# Which pressure gives GaAs (zinc blende) the isotopically pure lattice thermal conductivity at 300 K we want?

The task is to find the pressure at which GaAs (zinc blende) has an isotopically pure lattice thermal conductivity at 300 K of 37.0 W/(m K), within 0.1 W/(m K), using PET-OMat-S+D3(BJ) calculations in UPET. The calculations can only be run at a fixed set of settings: 0, 0.5, 1, 1.5 and 2 GPa.

Starting at 0 GPa, the calculation gives 35.3 W/(m K). A shortfall at the very edge of the range tells us where not to look. The search therefore continues on the one remaining side with 1 GPa, which returns 36.4 W/(m K). Drawing a straight line through the last two results points to roughly 1.55 GPa. The closest setting on offer, 1.5 GPa, yields 37.0 W/(m K). That is within the tolerance, so the search ends after three runs.